## Finding a wanted formation energy among crystals of space group Cm

Which of 10 crystals of space group Cm has a formation energy of −0.695 eV/atom, within 0.060 eV/atom? We calculate the formation energy one candidate at a time with MACE-MPA-0+D3(BJ) in MACE.

We already have the mean atomic mass for all candidates, as listed below.

```json
[
  {"candidate": "W2TeSe2S", "mean atomic mass (u)": 114},
  {"candidate": "ZnGe2SnN4", "mean atomic mass (u)": 48},
  {"candidate": "AlGa4InN6", "mean atomic mass (u)": 42},
  {"candidate": "Cd4Te2SeS", "mean atomic mass (u)": 102},
  {"candidate": "Ga2Se3S2", "mean atomic mass (u)": 63},
  {"candidate": "MgZn2O3", "mean atomic mass (u)": 34},
  {"candidate": "ZnBe3TeSe2S", "mean atomic mass (u)": 51},
  {"candidate": "Pt2SnSe3S3", "mean atomic mass (u)": 94},
  {"candidate": "ZnSn5O6", "mean atomic mass (u)": 63},
  {"candidate": "AlGaO3", "mean atomic mass (u)": 29}
]
```

Earlier results give us a hint for crystals of space group Cm. Those whose mean atomic mass is higher mostly have a formation energy that is higher, so we pick candidates with that in mind.

Our first calculation is for Cd4Te2SeS, and it gives a formation energy of −0.463 eV/atom.

With the result above the target, the next choice is Pt2SnSe3S3, which has a lower mean atomic mass of 94 u. Its result is −0.429 eV/atom.

Against expectation, Pt2SnSe3S3 ends up further from the target. The mean atomic mass is only part of the picture, and the search continues. Since the result is above the target, we pick a crystal with a lower mean atomic mass, namely Ga2Se3S2 (63 u). It gives −0.399 eV/atom.

This time the rule of thumb fails: Ga2Se3S2 takes us further from the target, which shows that the mean atomic mass alone does not decide the outcome. We continue. Since the result is above the target, we pick a crystal with a lower mean atomic mass, namely ZnBe3TeSe2S (51 u). It gives −0.643 eV/atom.

That matches the target of −0.695 eV/atom, so this is the crystal we were looking for, found after four runs.